Which of 12 crystals that contain calcium has a density of 4.6 g/cm³, within 0.1 g/cm³? We calculated the density one candidate at a time with PET-MAD-S 1.6 in UPET 0.3.1.

The table gives the known mean atomic mass of every candidate.

```
candidate	structure	mean atomic mass (u)
BaCaPd2Si2	Pmm2	74
Sr2CaHf2O7	I4mm	57
CaLaAuSi3	Amm2	77
CaH2	P6_3/mmc	14
SrCa3Zn2As4	Amm2	64
CaMgCl4	P4/mmm	34
SrCaTi2O6	I-42m	32
CaLiY6	P-6m2	73
CaSnTe2	P4/mmm	103
CaSi2	Pnma	32
Ca2NF	P-3m1	28
Sr2CaTi2O7	I4mm	35
```

For crystals that contain calcium, earlier results show a higher density mostly where the mean atomic mass is higher, so this trend guides the search.

1. Starting with CaSnTe2, we obtain 5.3 g/cm³.
2. The result exceeds the target, so the next choice was CaLaAuSi3, with its lower mean atomic mass of 77 u. It gives 5.8 g/cm³.
3. Against the rule of thumb, CaLaAuSi3 took the value further from the target, which shows that the mean atomic mass alone does not decide the outcome. The search went on. Since the result is too high, we chose Sr2CaHf2O7, whose mean atomic mass is lower at 57 u, and obtained 6.6 g/cm³.
4. The result for Sr2CaHf2O7 moved away from the target, against the rule of thumb, so the mean atomic mass is clearly not all that counts. We continued the search nonetheless. Since the result is too high, we chose CaH2, whose mean atomic mass is lower at 14 u, and obtained 2.1 g/cm³.
5. Joining the last two results by a straight line suggests a mean atomic mass of roughly 38 u. The closest remaining candidate is Sr2CaTi2O7, at 35 u, which yields 4.6 g/cm³.

The result falls within the tolerance, so this is the crystal the search was looking for.